This entry searches for the biaxial strain in the (001) plane at which BiSbTe2Se (Cm) has a density of 7.295 g/cm³, within 0.020 g/cm³. All runs use PBE+D3(BJ) in VASP. Runs are available only at -3, -1.5, 0, +1.5 and +3 %.

The search starts at +3 %. The result is 6.854 g/cm³. The value so far is too low. Since stretching a crystal usually lowers its density, the next setting is 0 %. It gives 7.095 g/cm³. A straight line through the two latest runs meets the target at about -2.5 %. At -3 %, the nearest setting, the run gives 7.342 g/cm³. Since the target falls between the runs at -3 % and 0 %, -1.5 % is tried next. It gives 7.221 g/cm³. Neither -3 % nor -1.5 % gives a result within the tolerance, though 7.295 g/cm³ lies between the two. The best available is -3 %, which gives 7.342 g/cm³. Interpolating linearly gives about -2.4 % for the target.